Finding the biaxial strain in the (001) plane that gives K4NaCl5 (C2/m) a wanted strain normal to the plane

At which biaxial strain in the (001) plane does the strain normal to the plane of K4NaCl5 (C2/m) reach -0.7 %, within 0.1 %? To answer this, calculations with PBE in GPAW are run at several settings. A run is possible at each of -2, -1, +1 and +2 %, and these are the only settings we can use.

We begin at +2 %, where the calculation yields -1.4 %. The result up to this point is too low. It is known that a crystal that is stretched in a plane usually gets thinner across it, so the setting has to be shifted accordingly, and with +1 % the calculation gives -0.7 %. This meets the target of -0.7 % within the tolerance, and so the search is finished.